# Candidates from crystals that contain gallium for a required formation energy

The task is to pick out, from 14 crystals that contain gallium, a crystal whose formation energy is -0.6580 eV/atom within 0.1000 eV/atom. Candidates are run one after another with PBEsol in VASP. Previously calculated volume per atom per candidate:

| candidate | structure | volume per atom (Å³) |
|---|---|---|
| Al2Ga3Sb4As | Cm | 27.60 |
| Al5GaP6 | P3m1 | 20.41 |
| Sc3Ga2In2AsN8 | Pm | 13.57 |
| LaLuGa2O6 | R32 | 11.26 |
| GaIn2Sb3 | P3m1 | 32.63 |
| Ga2Au2TeS3 | C2 | 22.77 |
| Ga3InSb2As2 | Pm | 26.92 |
| YGaP2 | P3m1 | 25.11 |
| NdGa3 | Cu3Au type | 19.32 |
| AlGa5As2N4 | Cm | 14.27 |
| Y6ZnGaC2 | Fm-3m | 22.31 |
| AlGa4Sb4As | Cm | 27.47 |
| YGaO3 | P3m1 | 12.35 |
| AlGa3As2P2 | R3m | 21.42 |

Earlier results for crystals that contain gallium show that those with a larger volume per atom mostly have a higher formation energy. Used this to choose the next candidate.

1. Started with NdGa3. Its formation energy comes out at -0.5517 eV/atom.
2. Result above target. Next candidate AlGa5As2N4, whose volume per atom of 14.27 Å³ is smaller. It gives -0.3856 eV/atom.
3. Against the rule of thumb, AlGa5As2N4 ends up further from the target. Evidently the volume per atom alone does not decide it. Continuing the search. Going to a smaller volume per atom because the value is too high: YGaO3, volume per atom 12.35 Å³, result -2.6361 eV/atom.
4. A straight line through the last two results puts the target at a volume per atom of about 14.04 Å³. Nearest of those left is Sc3Ga2In2AsN8, at 13.57 Å³, and it gives -0.6644 eV/atom.

This is the crystal sought (target -0.6580 eV/atom). Search stopped after four runs.